Here we have 8 films with (100) faces, and we look for one with a work function of 5.02 eV, within 0.08 eV. The work function is calculated for one candidate at a time with PBEsol in the unnamed code.

From earlier calculations we already know the mean nearest-neighbour distance of each candidate. Here they are:

| candidate | crystal structure | film | mean nearest-neighbour distance (Å) |
|---|---|---|---|
| BaPdSiGe2(100) | I4mm | 6.8 Å | 2.6518 |
| VMnO4(100) | Cmmm | 12.6 Å | 1.8207 |
| Th2Ga(100) | I4/mcm | 11.2 Å | 3.0257 |
| SrZnAu5(100) | I-4m2 | 3.6 Å | 2.7658 |
| CaFe2P2(100) | I4/mmm | 7.6 Å | 2.3094 |
| Ag8Au(100) | I4/mmm | 8.6 Å | 2.7961 |
| Hf2Ge3Pb(100) | – | 8 Å, Pb at the surface | 2.7331 |
| La3Sc(100) | Imm2 | 7.2 Å | 3.3394 |

We can use a trend seen in earlier results for films with (100) faces. Those with a larger mean nearest-neighbour distance mostly have a smaller work function, which tells us where to look. We begin with La3Sc(100), and the result is 2.85 eV. The value is below the target. We move to a smaller mean nearest-neighbour distance and pick BaPdSiGe2(100), with 2.6518 Å, which gives 3.69 eV. To bring the value up, we go to a crystal with a smaller mean nearest-neighbour distance: CaFe2P2(100), at 2.3094 Å. This gives 4.13 eV. We are below the target, which points to a smaller mean nearest-neighbour distance. The next candidate is VMnO4(100), with a mean nearest-neighbour distance of 1.8207 Å, and it gives 6.24 eV. Here the search comes to an end without a hit. To see why, look at the range: based on what we have computed and the rule behind the search, the mean nearest-neighbour distance should sit between 1.8207 Å and 2.3094 Å. Every candidate still left lies outside it. Of the crystals we did compute, CaFe2P2(100) came closest, with 4.13 eV.